# Minimum direct gap across crystals that contain germanium: a targeted search

With optB86b-vdW in VASP, 10 crystals that contain germanium are calculated one at a time until a minimum direct gap within 0.100 eV of 3.124 eV is found. Before these calculations, all structures were relaxed with PBE. For each candidate the mean atomic mass is known in advance. The table gives these values.

```json
[
  {"candidate": "HfGeO4 (Cmmm)", "mean atomic mass (u)": 53},
  {"candidate": "GeO2 (P3_221)", "mean atomic mass (u)": 35},
  {"candidate": "SiGe (Pmma)", "mean atomic mass (u)": 50},
  {"candidate": "Si5GeN8 (Pm)", "mean atomic mass (u)": 23},
  {"candidate": "HfZn2GeO6 (R3)", "mean atomic mass (u)": 48},
  {"candidate": "In2Ge2O7 (C2/m)", "mean atomic mass (u)": 44},
  {"candidate": "Ge2SnTe3 (P-3m1)", "mean atomic mass (u)": 108},
  {"candidate": "HfGeO4 (I4_1md)", "mean atomic mass (u)": 53},
  {"candidate": "Li2WGeO6 (R-3)", "mean atomic mass (u)": 37},
  {"candidate": "Si5GeSn2 (Pm)", "mean atomic mass (u)": 56}
]
```

Among crystals that contain germanium, earlier calculations indicate that a higher mean atomic mass usually goes with a smaller minimum direct gap, and the search is guided accordingly.

The search starts with Si5GeSn2, which gives 0.400 eV.

The result falls short of the target. The next candidate therefore has a lower mean atomic mass: Si5GeN8 (23 u), which gives 4.048 eV.

Estimate (straight line through the last two results): mean atomic mass about 31 u. Nearest remaining: GeO2 (35 u). Result: 3.114 eV.

That identifies the crystal in question, and the search stops here.